For Cd3SeS2 (P3m1), find the biaxial strain in the (0001) plane at which the mean nearest-neighbour distance comes to 2.5444 Å within 0.0008 Å. Each run is a calculation with Stillinger-Weber in LAMMPS. Runs can be done only at -1.5, -0.75, 0, +0.75 and +1.5 %.

Starting at 0 %, the result is 2.5419 Å.

So far the result is too low, and stretching a crystal usually moves its atoms apart. This points to +1.5 % as the next setting. It gives 2.5504 Å.

By a linear estimate from the last two runs, the target lies near +0.44 %. The closest setting available, +0.75 %, gives 2.5461 Å.

Final answer: none of the settings works. The results for 0 % and +0.75 %, two neighbouring settings, bracket the target of 2.5444 Å, but both lie outside the tolerance. The best is +0.75 %, with 2.5461 Å. Linear interpolation reaches the target at roughly +0.45 %.